To find a volume per atom of 19.48 Å³, within 0.60 Å³, among 11 crystals of four elements, we evaluate the candidates one at a time with PW91 in SIESTA.

The table below lists the mean atomic mass of each candidate, which is already known.

| candidate | mean atomic mass (u) |
|---|---|
| CdHgTeSe (R3m) | 130 |
| NiRu3Si3Ge (Pm) | 65 |
| AuBiTeSe (R3m) | 153 |
| SrGaSiH (P3m1) | 47 |
| La2HfTiO7 (Imma) | 56 |
| ZnHgS2O8 (Pm) | 38 |
| Ta2NbWS8 (P2/m) | 75 |
| LaCuNCl (R3m) | 63 |
| Ba2YTi3O8 (P4/mmm) | 45 |
| ZnCdHg2S4 (Pm) | 88 |
| GaInAg2S4 (Ama2) | 66 |

Among crystals of four elements, a higher mean atomic mass mostly goes with a larger volume per atom, as earlier results show. The search uses this to pick candidates. The first candidate is ZnCdHg2S4, and its volume per atom is 25.06 Å³. Too high, so we pick a crystal with a lower mean atomic mass. The choice is La2HfTiO7, at 56 u, which gives 13.81 Å³. From the last two results, a linear estimate places the target at a mean atomic mass of about 72 u. We choose Ta2NbWS8, whose mean atomic mass of 75 u is nearest, and obtain 19.16 Å³. With this result, the search has found the crystal it looks for.